Goal of this workflow: a mean nearest-neighbour distance of 1.8465 Å (within 0.0010 Å) for Si4GeC5 (Cm), reached by adjusting the biaxial strain in the (100) plane. Each run is an r2SCAN calculation in VASP. Only the following settings are available for runs: 0, +1.5, +3 and +4.5 %.

Our first setting is 0 %, which gives 1.8191 Å. The current result is too low. It is known that stretching a crystal usually moves its atoms apart, so the search continues with +3 %. This gives 1.8368 Å.

The last two results, joined by a straight line, point to about +4.6 %. Running at the nearest available setting, +4.5 %, gives 1.8459 Å. Since the value is within the tolerance, the workflow stops at this point.